I wanted to find the pressure at which TaAgRu2 (Heusler) has a mean nearest-neighbour distance of 2.697 Å (tolerance 0.003 Å), so I ran MACE with MACE-MPA-0 at several settings. The settings available to me are 0, 5, 10, 15 and 20 GPa, and nothing in between.

My first run, at 5 GPa, gave 2.712 Å.

The last result was too high, and since pressure usually brings the atoms closer together, 10 GPa was the sensible next setting. That run gave 2.696 Å.

This is close enough to 2.697 Å, and the search ended with that run.

Interpolating between the runs, exactly 2.697 Å would be reached at about 9.69 GPa.